The aim is to find the pressure at which the band gap of BaTiO3 (R3m) reaches 2.157 eV, to within 0.040 eV. Calculations with PBE in VASP 6.6.1 are used for this. Only the following settings can be calculated: 0, 5, 10 and 15 GPa.

First run: 1.893 eV at 15 GPa.
Too low at the first, end-of-range setting. That leaves settings on one side only. The next, 5 GPa, gives 2.293 eV.
A linear estimate from the last two runs puts the target near 8.4 GPa. The closest setting available, 10 GPa, gives 2.069 eV.
The search ends without a match. The target of 2.157 eV falls between the results for neighbouring settings 5 GPa and 10 GPa, yet both miss the tolerance. 10 GPa comes closest, with 2.069 eV, and linear interpolation puts the target near 8.0 GPa.

For reference, the runs are tabulated here in the sequence in which they were made.

```json
[
  {"pressure (GPa)": 15, "band gap (eV)": 1.893},
  {"pressure (GPa)": 5, "band gap (eV)": 2.293},
  {"pressure (GPa)": 10, "band gap (eV)": 2.069}
]
```